Calculations with r2SCAN+D3(BJ) in GPAW 26.7.0 were run one candidate at a time to find which of 8 crystals that contain carbon gives a band gap of 1.8 eV within 0.1 eV. Earlier calculations had given the following values of mean nearest-neighbour distance for the candidates.

| candidate | structure | mean nearest-neighbour distance (Å) |
|---|---|---|
| Li4Al3GaC4 | P-43m | 2.112 |
| GeC | WC type | 2.223 |
| Si5Ge4C3 | P3m1 | 2.094 |
| GeSiC2 | P-4m2 | 1.912 |
| BaAl2C2 | P-3m1 | 2.280 |
| SeC | Pnma | 1.672 |
| MgBe7C4 | P-43m | 1.915 |
| Li2AlGaC2 | P-4m2 | 2.123 |

For crystals that contain carbon, earlier results indicated that the band gap was mostly smaller where the mean nearest-neighbour distance was larger. The search made use of this.

The search started with MgBe7C4, which gave 1.3 eV. The value was below the target. GeSiC2 followed, with a smaller mean nearest-neighbour distance of 1.912 Å, and yielded 1.8 eV. This crystal fulfilled the target, 1.8 eV, and the search ended after two runs.